# Search among antimony-doped crystals for a target maximum gap near the Fermi level

The question was which of 11 antimony-doped crystals has a maximum gap near the Fermi level of 2.636 eV, within 0.090 eV. We calculated the maximum gap near the Fermi level for one candidate at a time with r2SCAN in the unnamed code. The distance to the site's neighbours of each candidate was already known from earlier calculations and is listed below.

| candidate | crystal structure | defect | mean distance to neighbours (Å) |
|---|---|---|---|
| SnSiO4 | I-4 | Sb-doped, cell of 30 atoms | 1.954 |
| In2AsP | Pmn2_1 | Sb-doped, cell of 32 atoms | 2.774 |
| GeSn3O8 | C2/m | Sb-doped, cell of 48 atoms | 2.011 |
| SiGeSn2O8 | Cmm2 | Sb-doped, cell of 48 atoms | 2.041 |
| BaZrO3 | I4/mcm | Sb-doped, cell of 30 atoms | 2.133 |
| HfSiO4 | I4_1/amd | Sb-doped, cell of 48 atoms | 1.935 |
| CuPN2 | I-42d | Sb-doped, cell of 40 atoms | 1.962 |
| ZrO2 | Pca2_1 | Sb-doped, cell of 48 atoms | 2.218 |
| SiGe | zinc blende | Sb-doped, cell of 54 atoms | 2.610 |
| ZnAg2SiTe4 | I-4 | Sb-doped, cell of 40 atoms | 2.640 |
| HfSn3S8 | R-3m | Sb-doped, cell of 48 atoms | 2.873 |

Earlier results had shown that, for antimony-doped crystals, the distance to the site's neighbours and maximum gap near the Fermi level mostly move in opposite directions, a larger distance to the site's neighbours going with a smaller maximum gap near the Fermi level. This informed the choice.

For Sb-doped SiGeSn2O8, the first candidate, the result was 1.893 eV. The result fell short of the target, so we went to Sb-doped HfSiO4, whose distance to the site's neighbours of 1.935 Å is smaller. It gave 2.962 eV. A linear estimate gave about 1.967 Å for the distance to the site's neighbours. The closest candidate left was Sb-doped CuPN2, with 1.962 Å, and it came out at 1.353 eV. This was too low, so a crystal with a smaller distance to the site's neighbours came next: Sb-doped SnSiO4, whose distance to the site's neighbours is 1.954 Å. It gave 2.634 eV. It was within the tolerance, so this crystal was the one sought and the search stopped.